This entry records a search among 11 crystals that contain germanium for a minimum direct gap of 2.4 eV, within 0.2 eV. I run HSE06@PBE in GPAW for one candidate at a time. I used structures relaxed with r2SCAN as input for these calculations. Each candidate is listed with its mean atomic mass, known beforehand.

```
candidate   structure  mean atomic mass (u)
Si3Ge5           Pmm2                    56
SiGeSnO6           P2                    35
Si3Ge2SnN8         C2                    33
Si7Ge           P-4m2                    34
SiGe5           I-4m2                    65
ZrGe3O8         P-4m2                    36
Ru2SiGe          P2_1                    76
Ge5SnN8          R-3m                    42
Si3GeO8            P3                    24
ZnGePbSe4         I-4                    94
Ge3Sn3N8          P-6                    49
```

For crystals that contain germanium, earlier results suggest that the minimum direct gap is mostly smaller when the mean atomic mass is higher. I pick the next candidate with this in mind.

My first calculation is for SiGeSnO6. The result is 4.8 eV. That is too high, so I take a crystal with a higher mean atomic mass: SiGe5, with 65 u. It gives 1.0 eV. The last two results define a straight line that reaches the target at a mean atomic mass of about 54 u. Of the candidates not yet calculated, Si3Ge5 (56 u) is closest, and its result is 1.1 eV. To bring the value up I go to a lower mean atomic mass: Ge5SnN8 at 42 u gives 2.5 eV. The result is close enough to 2.4 eV, which makes this the crystal I was after.